For TaNb5Al4Mo6 (C2), the question is which biaxial strain in the (001) plane brings the strain normal to the plane to -1.222 % within 0.100 %. Calculations with SevenNet-l3i5 in SevenNet were used to find out. Only a fixed set of settings was available for the calculations, namely -2.4, -1.2, +1.2 and +2.4 %, so the answer has to be one of these.

A first run was made at -2.4 %, and the result is 1.746 %. It is known that a crystal that is stretched in a plane usually gets thinner across it. As the result up to this point was too high, this pointed towards +1.2 %, which gave -0.789 %. The last step went the right way but not far enough, so the next run was further on, at +2.4 %. It gives -1.507 %. No setting gave a result within the tolerance. The target of -1.222 % lies between the results for +1.2 % and +2.4 %, which are neighbouring settings, but neither is close enough. The nearer of the two is +2.4 %, with -1.507 %, and a straight line between the two results reaches the target at about +1.9 %.